# Picking one of the crystals that contain aluminium by its band gap

Among 8 crystals that contain aluminium, find one with a band gap of 1.2 eV (tolerance 0.1 eV). Calculations: revPBE+D3(BJ) in GPAW 26.7.0, one candidate per run. All structures had been relaxed with PBE before these runs. Candidates and their known mean atomic mass:

```
candidate   structure  mean atomic mass (u)
LuAlGa2O6          R3                 43.74
LuAlGa2Se6         R3                 81.52
AlGa4Sb2P3         Cm                 64.23
Al4GaBN6           Cm                 22.71
Al2GaInN4       P-42m                 36.82
Al4Sb3As        P-43m                 68.52
Al4SbAs3        P-43m                 56.81
Al2GaInSe6         R3                 71.23
```

Going by past results for crystals that contain aluminium, those with a higher mean atomic mass mostly show a smaller band gap, and the candidate is chosen accordingly.

The first candidate is AlGa4Sb2P3, with a band gap of 0.6 eV.

Too low. A lower mean atomic mass should help, so the next candidate is Al4SbAs3, with a mean atomic mass of 56.81 u. It gives 0.8 eV.

A linear estimate from the last two points gives a mean atomic mass of about 41.97 u. LuAlGa2O6 (43.74 u) is nearest and gives 3.3 eV.

Result: nothing found. To reach 1.2 eV, the crystal would need a mean atomic mass in the range 43.74 u to 56.81 u, judging by the runs so far and the search rule. None of the candidates not yet tried lies there. The closest was Al4SbAs3, with 0.8 eV.